Searching crystals that contain arsenic for one with the wanted band gap

Here is the search for a band gap of 1.45 eV, within 0.06 eV, among 9 crystals that contain arsenic. The band gap was calculated for one candidate at a time, with PBE+D3(BJ) in GPAW. These calculations start from structures relaxed earlier with PBEsol.

We already have the mean atomic mass for all of them, as listed here.

\begin{tabular}{lrr}
\hline
candidate & structure & mean atomic mass (u) \\
\hline
Al2GaInSb2As2 & Pmm2 & 78.98 \\
AlAsO4 & P3\_221 & 27.65 \\
Ga3InAs2P2 & Cm & 66.97 \\
Ga2In2SbAs3 & Pmm2 & 89.45 \\
Ba4As2O & I4/mmm & 102.17 \\
AlInSbAs & R3m & 84.62 \\
Al4InSb2As3 & Cm & 69.10 \\
Al6SbAs2P3 & C2 & 43.87 \\
Al5As2P3 & Cm & 37.77 \\
\hline
\end{tabular}

Within crystals that contain arsenic, earlier results point to a smaller band gap for those with a higher mean atomic mass in most cases, so I used that as a guide.

The search began with Al2GaInSb2As2, giving 0.27 eV.

Being below the target, this pointed towards a lower mean atomic mass, so I took Al6SbAs2P3 next, with a mean atomic mass of 43.87 u, and got 0.97 eV.

Since the result is below the target, I picked Al5As2P3, whose mean atomic mass is lower, at 37.77 u. It came out at 1.43 eV.

So this is the crystal in question, and the search ended after three runs.